Which of 12 crystals of three elements has a Debye temperature of 282.3 K, within 20.0 K? The Debye temperature is calculated with PBEsol in the unnamed plane-wave code, one candidate at a time. The following table gives the mean atomic mass, already known, for every candidate.

| candidate | structure | mean atomic mass (u) |
|---|---|---|
| NiIrSn4 | P4/mmm | 121.0 |
| Ta2IrW | P4/mmm | 184.5 |
| Si7GeC8 | Pm | 22.8 |
| LaZnSi | P6_3/mmc | 77.5 |
| ZrTi3Re8 | P3m1 | 143.7 |
| HfCo4Ge6 | I-42m | 77.3 |
| Zr2RuN3 | P-3m1 | 54.3 |
| Ge2SnN4 | R3m | 45.7 |
| CaBeO4 | P2_1/c | 18.8 |
| Y3AlO | Pm-3m | 61.9 |
| Li2PbO2 | P2_12_12_1 | 50.6 |
| Ta3VN2 | P3m1 | 103.6 |

In earlier results for crystals of three elements, the mean atomic mass and the Debye temperature mostly change in opposite directions: a higher mean atomic mass is accompanied by a lower Debye temperature. The choice of candidates follows this trend. For HfCo4Ge6, the first candidate, a Debye temperature of 369.1 K is calculated. Too high a value calls for a higher mean atomic mass, and Ta3VN2, with 103.6 u, is calculated next, yielding 443.0 K. Contrary to the rule of thumb, the result for Ta3VN2 moved away from the target. The mean atomic mass is therefore not a sufficient guide, and the search is continued. Since the result is too high, a higher mean atomic mass is required. The candidate ZrTi3Re8 (143.7 u) gives 294.4 K. This is the crystal that was sought, and the search ends after three runs.